## Screening films with (100) faces for a given value of ionisation energy

The ionisation energy of 9 films with (100) faces is calculated one by one with PBEsol in Quantum ESPRESSO until one comes within 0.050 eV of 4.502 eV.

Earlier calculations give the following band gap for each of the candidates.

```
candidate         crystal structure                    film  band gap (eV)
BaHCl(100)                   P4/nmm                   8.7 Å          3.506
Al2GaP3(100)                   Imm2                   7.7 Å          1.233
Sc2GeTe2Se2(100)               Imm2                  14.0 Å          0.269
Al2GaP2N(100)                  Imm2                   3.6 Å          1.246
In5SbAs4(100)                 I-4m2                   8.8 Å          0.668
MgZnO2(100)                  Pmn2_1                   9.8 Å          2.115
Ga3In3As5P(100)                   –  12 Å, P at the surface          0.909
Sr2HfTiO6(100)                 I4/m                   8.4 Å          3.021
SiGe(100)                      C2/m        12.8 Å, H-capped          0.788
```

In earlier results for films with (100) faces, a higher ionisation energy is mostly found together with a larger band gap. This helps in picking the next candidate.

The first result is that of Al2GaP3(100): 5.648 eV. With the value too high, a candidate with a smaller band gap follows. In5SbAs4(100), whose band gap is 0.668 eV, gives 4.728 eV. This is too high, so a crystal with a smaller band gap is next: Sc2GeTe2Se2(100), whose band gap is 0.269 eV. It gives 4.488 eV. This crystal is the one that was looked for, and the search ends after three runs.